Screening crystals that contain titanium for a target formation energy

This search covers 8 crystals that contain titanium and targets a formation energy of −0.7911 eV/atom within 0.0700 eV/atom. The formation energy is calculated for each candidate in turn, with PBEsol in VASP.

Each candidate's mean atomic mass is already available, as shown below.

```
candidate        mean atomic mass (u)
CdTiO3 (R32)                       42
TiNbSi3Ge (C2)                     50
BaTiS3 (Amm2)                      56
Ti4NbC2N3 (R3m)                    35
Ti2SiGe (C2/m)                     49
TiMo3N4 (Pm-3m)                    49
TiAu2 (I4/mmm)                    147
TiSiCO6 (P2)                       20
```

Among crystals that contain titanium, a higher mean atomic mass has mostly gone with a higher formation energy in earlier results. We use this to pick candidates.

We start with TiSiCO6, which gives −2.2735 eV/atom. The value is too low, and BaTiS3, having a higher mean atomic mass of 56 u, is therefore examined. It gives −1.6875 eV/atom. The result is below the target. Next is TiAu2, with a higher mean atomic mass of 147 u, giving −0.4877 eV/atom. No crystal matching the target of −0.7911 eV/atom was found. Following the search rule, the results point to a mean atomic mass between 56 u and 147 u, yet no untried candidate lies in that interval. The closest result was for TiAu2, at −0.4877 eV/atom.